### Screening films with (010) faces that contain silicon by work function

Our goal is a work function of 5.04 eV, within 0.03 eV, among 11 films with (010) faces that contain silicon. We compute the work function of one candidate after another with PBEsol in VASP 6.6.1. The next table collects the mean nearest-neighbour distance for each candidate, as found in earlier calculations.

```
candidate       crystal structure                     film  mean nearest-neighbour distance (Å)
NiRuSiGe(010)              Pmn2_1                   11.0 Å                                2.350
Ti2Al3Si(010)                   –  12 Å, Si at the surface                                2.715
PtSi(010)                    Pnma                    7.2 Å                                2.372
CoCuSi2(010)               Pmc2_1                    5.6 Å                                2.304
Co2Ni3Si5(010)                  –   8 Å, Co at the surface                                2.285
W3Si4Ge2(010)                Fmm2                   20.6 Å                                2.571
CoNi3Si2(010)              P2_1/m                    7.3 Å                                2.278
HfCoNiSi2(010)               C2/m                    5.5 Å                                2.311
TiIrSi(010)                  Pnma                    7.7 Å                                2.397
PdPtSi2(010)               Pmc2_1                    6.0 Å                                2.375
PdSi(010)                    Pnma                    6.8 Å                                2.372
```

For films with (010) faces that contain silicon, earlier results link a larger mean nearest-neighbour distance to a smaller work function in most cases. We let this steer the search. We begin the search with W3Si4Ge2(010) and obtain 4.39 eV. The value is too low. Next comes CoCuSi2(010), whose mean nearest-neighbour distance of 2.304 Å is smaller, and it gives 4.15 eV. Contrary to the rule of thumb, CoCuSi2(010) takes us further from the target. Clearly, the mean nearest-neighbour distance is not all that counts. We need a higher value, so we choose CoNi3Si2(010), with a smaller mean nearest-neighbour distance of 2.278 Å. Its result is 5.05 eV. With this crystal the search is complete after three runs, since it is the one we are looking for.